**Which share of K replaced by Na brings the refractive index at 589 nm of KHS (Pmc2_1) to a set value**

The task is to find the share of K replaced by Na at which the refractive index at 589 nm of KHS (Pmc2_1) reaches 1.630, within 0.005. We answer it with r2SCAN calculations in VASP 6.6.1. The geometries were taken from an earlier relaxation with PBEsol, a method different from the one used here. Here the available settings are 0, 25, 75 and 100 %, and results exist for no others.

Starting at 100 %, the result is 1.699. We started at one end of the available settings, and the value there is too high. Only the settings on the opposite side can help, so the next run uses 25 % and yields 1.628. Since this lies within the tolerance of the target value, we stop here, having made two runs in total. Interpolating between the runs, we estimate that a value of exactly 1.630 would lie at about 27.1 %.